Screening crystals that contain antimony by density

Goal of this workflow: among 9 crystals that contain antimony, find one whose density is within 0.100 g/cm³ of 5.251 g/cm³. The candidates are calculated one at a time in UPET at the PET-MAD-S 1.6 level.

For every candidate the mean atomic mass is known in advance, as shown here.

| candidate | structure | mean atomic mass (u) |
|---|---|---|
| La5Sb3 | P6_3/mcm | 132.48 |
| Na2Mg2SbAs | Pccm | 48.55 |
| Ga3BSb4 | P3m1 | 88.38 |
| Ga2BSbP2 | P1 | 55.66 |
| Al5Sb3P2 | R3m | 56.21 |
| Ga2SbN | R3m | 68.80 |
| Al2In2SbAs3 | Pm | 78.77 |
| Y2CoAgSb2 | R3m | 98.02 |
| GaInBSb3 | Imm2 | 93.44 |

Among crystals that contain antimony, a higher mean atomic mass has mostly gone with a higher density in earlier results, and the search uses this to choose candidates.

We start with GaInBSb3, which gives 5.815 g/cm³. Too high, so we pick a candidate with a lower mean atomic mass. Ga3BSb4 has 88.38 u and gives 5.636 g/cm³. Drawing a straight line through the two latest results, we expect the target near a mean atomic mass of 77.50 u. The closest remaining candidate is Al2In2SbAs3 (78.77 u), which gives 4.847 g/cm³. Summary of the search: the results so far, together with the rule that steered it, place the wanted mean atomic mass between 78.77 u and 88.38 u. None of the candidates left untried falls within those bounds, so the search ends with no match. The closest value came from Ga3BSb4, at 5.636 g/cm³.